The aim of this part of the work was to locate the biaxial strain in the (0001) plane for which the band gap of Sc2P3H3O9 (P6_3/m) equals 4.565 eV within a tolerance of 0.007 eV. The calculations were carried out with PBE in the unnamed plane-wave code. Since runs are possible only at 0, +1.2, +2.4 and +3.6 %, the answer is restricted to these values.

The search started from 0 %, which gives a value of 4.657 eV. With the first run at the edge of the range giving too high a value, the search could continue in one direction only, and the run at +2.4 % then gave 4.569 eV. The result is thus within the tolerance, and the search concluded after two runs in total.